We seek, among 12 tantalum-doped crystals, a crystal whose change in volume per atom is -0.5 % to within 0.1 %. Each candidate is calculated in turn using r2SCAN in VASP. Values of distance to the site's neighbours for the candidates, known from earlier calculations, are given in the table.

```
candidate  crystal structure                      defect  mean distance to neighbours (Å)
InP              zinc blende  Ta-doped, cell of 32 atoms                             2.45
ZrTiSi4                 F222  Ta-doped, cell of 36 atoms                             2.71
Sc2C               CdI2 type  Ta-doped, cell of 27 atoms                             2.10
HfSiC2                   R3m  Ta-doped, cell of 28 atoms                             2.05
ScRu               CsCl type  Ta-doped, cell of 32 atoms                             2.70
Nb2PC               P6_3/mmc  Ta-doped, cell of 32 atoms                             2.21
NbAlO4                  C2/m  Ta-doped, cell of 36 atoms                             2.01
KSrNbPO6               F-43m  Ta-doped, cell of 40 atoms                             2.02
W4MoN5                 P-6m2  Ta-doped, cell of 40 atoms                             2.20
ScAl               CsCl type  Ta-doped, cell of 32 atoms                             2.86
ZrGeO4                Pmn2_1  Ta-doped, cell of 24 atoms                             2.01
SiGeO4                  Cmmm  Ta-doped, cell of 24 atoms                             1.99
```

The choice is guided by a trend seen in earlier results for tantalum-doped crystals: a larger distance to the site's neighbours mostly comes with a smaller change in volume per atom.

1. For Ta-doped KSrNbPO6, the first candidate, the calculation gives 0.2 %.
2. The value exceeds the target, so the choice moves to a larger distance to the site's neighbours. Ta-doped W4MoN5 (2.20 Å) gives 0.5 %.
3. Contrary to the expected trend, Ta-doped W4MoN5 lies further from the target. The distance to the site's neighbours alone does not decide the outcome, and we proceed. Since the result was above the target, we moved to a larger distance to the site's neighbours and took Ta-doped Nb2PC (2.21 Å), which gave -0.1 %.
4. This result is too high. A crystal with a larger distance to the site's neighbours is tried next. That is Ta-doped InP, with a distance to the site's neighbours of 2.45 Å. It gives -0.5 %.

Since this agrees with the target -0.5 %, the crystal sought has been found.